Finding a crystal with a given ionisation energy among films that contain magnesium

Which of 12 films that contain magnesium has an ionisation energy of 4.811 eV, within 0.080 eV? To find out, we calculate the ionisation energy with PBEsol in GPAW for one candidate after another. For each candidate, the band gap from earlier calculations is as follows.

| candidate | crystal structure | film | band gap (eV) |
|---|---|---|---|
| Mg5Si5As8P2(11-20) | – | 10 Å, P at the surface | 0.460 |
| Sr2MgH6(10-10) | P-3m1 | 18.7 Å | 1.656 |
| MgSnSb2(11-20) | R3m | 4.6 Å | 0.844 |
| MgZnSe2(11-20) | R3m | 8.2 Å | 2.260 |
| MgZn3O4(010) | Cm | 4.9 Å | 1.880 |
| K2MgCl4(100) | I4/mmm | 12.3 Å | 4.418 |
| MgZn2O3(001) | Immm | 18.0 Å | 0.963 |
| Mg2SnO4(010) | Pbam | 9.8 Å | 3.065 |
| Mg2AsI(11-20) | P3m1 | 8.2 Å | 1.224 |
| MgS2(11-20) | R-3m | 5.9 Å | 1.047 |
| MgSiP2(110) | I-42d | 16.2 Å | 1.129 |
| MgTa2O6(001) | P4_2/mnm | 13.8 Å | 2.658 |

We rely on a trend seen in earlier results for films that contain magnesium. Those with a larger band gap mostly have a higher ionisation energy.

The first candidate is Mg2SnO4(010), whose ionisation energy comes out at 6.712 eV.

The result lies above the target, so the search moves to a smaller band gap. Mg2AsI(11-20), at 1.224 eV, gives 4.924 eV.

A straight line through the two latest results meets the target at a band gap of about 1.108 eV, so the next candidate is MgSiP2(110), at 1.129 eV. It yields 5.474 eV.

Contrary to the rule of thumb, MgSiP2(110) takes us further from the target. The band gap clearly does not decide everything, and we carry on. Since the result exceeds the target, the next choice is Mg5Si5As8P2(11-20), whose band gap of 0.460 eV is smaller. It yields 4.771 eV.

This is the crystal we were looking for, and the search ends here.